# Picking one of the crystals that contain selenium by its band gap

We want to find, among 11 crystals that contain selenium, one whose band gap is 1.272 eV to within 0.050 eV. Each candidate is calculated in turn with PBE0@PBE in GPAW 26.7.0. Structure relaxation was done separately with r2SCAN+D3(BJ) before the calculations shown here. Below, each candidate is shown with its mean atomic mass, known beforehand.

| candidate | mean atomic mass (u) |
|---|---|
| Ga2In2TeSe3 (P3m1) | 92 |
| SiSnSe3S (P3m1) | 69 |
| H2SeO3 (P1) | 21 |
| AlSe (C2/m) | 53 |
| Bi2Sb4Te3Se6 (C2/m) | 117 |
| Ga2SeS (R3m) | 63 |
| Ga2InTeSe2 (Cm) | 90 |
| Sn4SeS7 (P3m1) | 65 |
| W4SeS7 (Cm) | 87 |
| In8Te3Se3S2 (Pm) | 100 |
| Mo4Te3SeS4 (Pm) | 81 |

The choice is guided by a pattern seen in earlier results for crystals that contain selenium: a higher mean atomic mass mostly comes with a smaller band gap.

The search begins with Mo4Te3SeS4, at 1.872 eV. Because the result is too high, we choose Ga2In2TeSe3 next, whose mean atomic mass of 92 u is higher. Its value is 1.529 eV. A straight line through the last two results puts the target at a mean atomic mass of about 100 u. Of the remaining candidates, In8Te3Se3S2 comes nearest with 100 u, and it gives 1.566 eV. The value for In8Te3Se3S2 moved against the expected direction, so the mean atomic mass is not all that counts here. We proceed with the remaining candidates. Because the result is too high, we choose Bi2Sb4Te3Se6 next, whose mean atomic mass of 117 u is higher. Its value is 1.269 eV. Since the result agrees with the target value, 1.272 eV, within the tolerance, this is the crystal we wanted.